Calculations with PBE0@PBE in GPAW are used to find out at which strain along [0001] under uniaxial stress the minimum direct gap of Al5GaN6 (P3m1) equals 5.366 eV, to within 0.020 eV. The calculations start from structures that were relaxed earlier with PBEsol. Runs are available only at the following settings: -1.2, 0, +1.2 and +2.4 %.

The first run, at 0 %, gives 5.505 eV. The value so far is too high, but one run gives no direction. A second run at +1.2 % gives 5.371 eV. This result is within the tolerance, so the search ends here.